## Target formation energy within a set of crystals that contain aluminium

The aim is to find which of 12 crystals that contain aluminium has a formation energy of -0.489 eV/atom, to within 0.100 eV/atom. The formation energy is calculated for one candidate at a time with vdW-DF in SIESTA 5.4.2. For each candidate, the mean atomic mass is available in advance, as follows.

```json
[
  {"candidate": "TiNbAl2Ru4", "structure": "P4/mmm", "mean atomic mass (u)": 74.88},
  {"candidate": "Al3InO6", "structure": "R3", "mean atomic mass (u)": 29.18},
  {"candidate": "ScAl3O6", "structure": "R3", "mean atomic mass (u)": 22.19},
  {"candidate": "LaAlO3", "structure": "I4/mcm", "mean atomic mass (u)": 42.78},
  {"candidate": "AlInO3", "structure": "Imma", "mean atomic mass (u)": 37.96},
  {"candidate": "AlCu", "structure": "R-3m", "mean atomic mass (u)": 45.26},
  {"candidate": "ScAl2InO6", "structure": "Imm2", "mean atomic mass (u)": 30.97},
  {"candidate": "TaAl3Ni2", "structure": "P4/mmm", "mean atomic mass (u)": 63.21},
  {"candidate": "Al2AsP", "structure": "Pmc2_1", "mean atomic mass (u)": 39.96},
  {"candidate": "AlBN2", "structure": "P3m1", "mean atomic mass (u)": 16.45},
  {"candidate": "Al3GaO6", "structure": "R3", "mean atomic mass (u)": 24.67},
  {"candidate": "NbAl3Ni2", "structure": "P4/mmm", "mean atomic mass (u)": 48.54}
]
```

For crystals that contain aluminium, previous results indicate that the formation energy is mostly higher where the mean atomic mass is higher, and the search makes use of this.

The first candidate is Al3GaO6, whose formation energy comes out at -2.823 eV/atom. With the value below the target, a candidate with a higher mean atomic mass is needed, and TaAl3Ni2 (63.21 u) gives -0.498 eV/atom. With this the search is complete after two runs: this is the crystal required.